What biaxial strain in its plane brings the minimum direct gap of Sb4Se3S3 (single layer) to 1.46 eV, within 0.01 eV? This was settled by calculations with r2SCAN, using VASP. The crystal structures had been relaxed with PBE before these calculations were made. The settings at which runs are possible are limited to -1, 0, +1 and +2 %.

At -1 %, the first run gave 1.48 eV. Since the first run already used an extreme setting and its value came out too high, the search could only continue in one direction. The next run was made at +1 %, which gave 1.41 eV. A linear estimate from the last two runs puts the target at about -0.4 %, so the nearest setting available, 0 %, was used next. It gave 1.46 eV. The tolerance is met by this value, so the search was concluded.